# The elastic constant C12 of crystals of four elements and the search for a set value

The task: find, among 9 crystals of four elements, one with an elastic constant C12 of 24.3 GPa, to within 5.0 GPa. Each candidate is calculated separately with MACE-MPA-0+D3(BJ) in MACE 0.3.16.

From earlier calculations, the formation energy of each candidate is known:

```
candidate    structure  formation energy (eV/atom)
Sb3AsTe4Se2        R3m                      -0.138
Y2GaInO6            R3                      -2.779
Ga5SbAs2P2         R3m                      -0.277
Ti2Pt2SiGe         R3m                      -0.887
KLaAu4O8           I-4                      -1.133
Zn3Be2Se2S3        R3m                      -0.807
CuBiAsCl           R3m                      -0.191
MgZnCd2Se4        P3m1                      -0.756
Sc2CdSnO6        P-6m2                      -2.396
```

Earlier results for crystals of four elements show that a higher formation energy mostly goes with a lower elastic constant C12. This guides the choice.

The search begins with Y2GaInO6, which gives 132.6 GPa.

This is too high. So the next crystal should have a higher formation energy. We take KLaAu4O8, with formation energy -1.133 eV/atom. It gives 59.3 GPa.

A straight line through the last two results puts the target at a formation energy of about -0.347 eV/atom. Of the remaining candidates, Ga5SbAs2P2 comes nearest (-0.277 eV/atom). It gives 46.1 GPa.

Above the target. Next candidate: Sb3AsTe4Se2, with a higher formation energy of -0.138 eV/atom. Result: 27.1 GPa.

So the search ends with this crystal, close enough to 24.3 GPa.